Using VASP with r2SCAN, we calculate the Young's modulus of 14 crystals that contain lead one at a time, until one reaches 106.7 GPa within 3.0 GPa. Before starting, it helps to recall the mean nearest-neighbour distance of the candidates, known from earlier calculations:

| candidate | structure | mean nearest-neighbour distance (Å) |
|---|---|---|
| Sn3PbS4 | Pm-3m | 2.9266 |
| TiPbBi2O6 | R3 | 2.0989 |
| PbTiO3 | P4mm | 1.9929 |
| Pb4TeS3 | Pm-3m | 3.0652 |
| Hg3PbTe4 | Pm-3m | 3.1079 |
| GeSnPb2 | P-4m2 | 2.8105 |
| PbO | rock salt | 2.6096 |
| HgPb2TeS2 | P3m1 | 2.7482 |
| CsPbI3 | cubic perovskite | 3.4376 |
| Si7Pb | Pm | 2.3830 |
| CsPbI3 | Cmcm | 3.3750 |
| Pb6SeS5 | P-3m1 | 2.9976 |
| Si3Pb | Fmm2 | 2.4284 |
| CaSnPb2 | P4/mmm | 3.4382 |

Earlier results for crystals that contain lead show that those with a larger mean nearest-neighbour distance mostly have a lower Young's modulus. We use this to guide the choice of candidates.

The first candidate is Si3Pb, and its Young's modulus comes out as 87.9 GPa.

We are below the target, and a crystal with a smaller mean nearest-neighbour distance comes next: TiPbBi2O6, at 2.0989 Å. Its result is 34.4 GPa.

For TiPbBi2O6, the value went the wrong way, contrary to the rule of thumb. The mean nearest-neighbour distance evidently does not decide everything, and the search goes on. We are below the target, and a crystal with a smaller mean nearest-neighbour distance comes next: PbTiO3, at 1.9929 Å. Its result is 105.1 GPa.

With this, the target of 106.7 GPa is met, and the search among the crystals ends.